Which of 10 crystals of space group I-42d has a band gap of 1.615 eV, within 0.100 eV? We calculate the band gap for one candidate at a time with PW91 in GPAW. Earlier calculations provide the volume per atom for all candidates, as listed here.

| candidate | volume per atom (Å³) |
|---|---|
| GaCuS2 | 19.4 |
| InCuTe2 | 31.0 |
| SiO2 | 15.6 |
| MgSiN2 | 10.8 |
| CuInS2 | 21.8 |
| MgZnO2 | 12.2 |
| AlCuS2 | 18.8 |
| MgSnN2 | 14.2 |
| InCuSe2 | 25.4 |
| CuBS2 | 14.3 |

Among crystals of space group I-42d, a larger volume per atom mostly goes with a smaller band gap. Earlier results show this, and the search uses it.

We start with InCuSe2. It gives 0.000 eV.

The result is below the target. Next is GaCuS2, whose volume per atom is smaller, at 19.4 Å³. It gives 0.584 eV.

Too low. We pick a candidate with a smaller volume per atom, SiO2 (15.6 Å³). The result is 5.768 eV.

The last two results give a linear estimate: a volume per atom of about 18.6 Å³. Of the candidates left, AlCuS2 is closest, at 18.8 Å³. It gives 1.646 eV.

This is the crystal the search looked for.